This search looked for the pressure that brought the volume per atom of Zn (hcp) to 13.7 Å³, within 0.1 Å³, using PBE calculations in Quantum ESPRESSO 7.5. No runs were possible at settings other than 0, 5, 10 and 15 GPa.

A first run was made at 5 GPa, giving 14.4 Å³. The last value was too high. The next setting, 15 GPa, was taken from the side indicated by the fact that pressure lowers the volume per atom, and the run gave 12.9 Å³. A linear estimate from the last two runs put the target at about 9.7 GPa, so the next run was at 10 GPa, the closest setting available. It gave 13.7 Å³. That value was close enough to 13.7 Å³, and the search stopped there, having taken three runs.